**Finding a crystal with a chosen change in volume per atom among fluorine-doped crystals**

Here we search 14 fluorine-doped crystals for a change in volume per atom of -1.03 % within 0.10 %. We run r2SCAN+D3(BJ) calculations in the unnamed plane-wave code, one candidate after the other. From earlier calculations we already know the distance to the site's neighbours of every candidate. These values are collected in the following table.

| candidate | crystal structure | defect | mean distance to neighbours (Å) |
|---|---|---|---|
| NaLiNb2O6 | R3 | F-doped, cell of 40 atoms | 2.228 |
| Ta2VO6 | P4_2/mnm | F-doped, cell of 36 atoms | 2.188 |
| SnO | P4/nmm | F-doped, cell of 32 atoms | 2.369 |
| La2BiO2 | I4/mmm | F-doped, cell of 25 atoms | 2.492 |
| Ga2O3 | C2/m | F-doped, cell of 30 atoms | 2.086 |
| CdSn2O3 | C2/m | F-doped, cell of 36 atoms | 2.427 |
| ZnGeN2 | Pna2_1 | F-doped, cell of 32 atoms | 2.213 |
| CdSn5O6 | Pmm2 | F-doped, cell of 24 atoms | 2.369 |
| GeN2 | Pa-3 | F-doped, cell of 24 atoms | 2.017 |
| Sr2ZrHfO6 | I4/m | F-doped, cell of 30 atoms | 2.220 |
| BaSrTa2O6 | P4/mmm | F-doped, cell of 40 atoms | 2.133 |
| GeO2 | P3_121 | F-doped, cell of 27 atoms | 2.095 |
| HfO2 | Pca2_1 | F-doped, cell of 24 atoms | 2.271 |
| Ta3B4 | Immm | F-doped, cell of 35 atoms | 2.152 |

The search is guided by a trend seen in earlier results for fluorine-doped crystals, where a larger distance to the site's neighbours mostly goes with a smaller change in volume per atom.

We begin with F-doped HfO2, which gives 1.02 %.

That is too high, so we turn to a crystal with a larger distance to the site's neighbours: F-doped La2BiO2, with 2.492 Å. It gives -1.03 %.

With -1.03 %, F-doped La2BiO2 is within range of -1.03 %. The search took two runs.